# Finding a suitable band gap among crystals that contain zinc

Which of 8 crystals that contain zinc has a band gap of 2.2 eV, to within 0.1 eV? We calculate the band gap for one candidate at a time, using RPBE in VASP. A separate method, PBE, was used to relax the crystal structures before these calculations were run.

For every candidate we already know the mean atomic mass, as shown in the following table.

| candidate | structure | mean atomic mass (u) |
|---|---|---|
| Ca2ZnBi2 | Ibam | 112.7 |
| ZnS | rock salt | 48.7 |
| ZnHg2Te3 | C2 | 141.6 |
| ZnNiSn8 | C222 | 107.4 |
| Mg3ZnO4 | Cmmm | 25.3 |
| ZnO | zinc blende | 40.7 |
| Zn3Hg2PbSe6 | Cm | 106.5 |
| Mg2ZnGeO4 | P2/m | 31.3 |

We can use earlier results for crystals that contain zinc here: those with a higher mean atomic mass mostly have a smaller band gap, so this guides the choice.

We begin with ZnO, which gives a band gap of 0.7 eV. Since the value is too low, we look for a lower mean atomic mass. Mg3ZnO4 has 25.3 u, and its result is 3.2 eV. A straight line through the last two results puts the target at a mean atomic mass of about 31.5 u. Of the crystals left, Mg2ZnGeO4 comes nearest, with 31.3 u, and it gives 1.7 eV. Let us take stock after three runs. The results and the rule we followed both point to mean atomic mass between 25.3 u and 31.3 u for the crystal we are looking for. Unfortunately, no untried candidate lies in that window, and so we stop. For the record, Mg2ZnGeO4 came closest, with 1.7 eV.